### Tuning the lattice parameter a of VO2 (P4_2/mnm) through the pressure

The lattice parameter a of VO2 (P4_2/mnm) is to be brought to 4.5612 Å, within 0.0030 Å, by choosing the pressure. Calculations use r2SCAN in VASP 6.6.1. Only the settings 0, 2.5, 5 and 10 GPa are available for calculation.

Run 1 is at 0 GPa and gives 4.5691 Å. The search has so far given a value that is too high. We used the fact that pressure usually shortens the lattice parameters to choose the next setting. That setting is 2.5 GPa. The result is 4.5544 Å. Between 0 GPa and 2.5 GPa there is no further setting to try. The results for these two settings enclose the target of 4.5612 Å. Neither is close enough to it. The best available choice is 2.5 GPa, which gives 4.5544 Å. A linear estimate puts the target at about 1.3 GPa.